### The volume per atom of ZnAlAsS (R3m) as a function of biaxial strain in the (10-10) plane

Our task is to find the biaxial strain in the (10-10) plane that brings the volume per atom of ZnAlAsS (R3m) to 21.377 Å³, within 0.040 Å³. Each trial is a calculation with PET-MAD-S 1.6, run in UPET. The choice is restricted. Runs are possible at 0, +1, +2 and +3 %, and not at values in between.

Our first run is at +1 %. It yields 21.638 Å³. Here the result is too high. Since stretching a crystal usually gives it more volume, we can tell where to look rather than guess. The next run uses 0 %, and it yields 21.359 Å³. This meets the target of 21.377 Å³ within the tolerance. The search took two runs. The runs can also be interpolated. This gives about +0.06 % as the setting for exactly 21.377 Å³.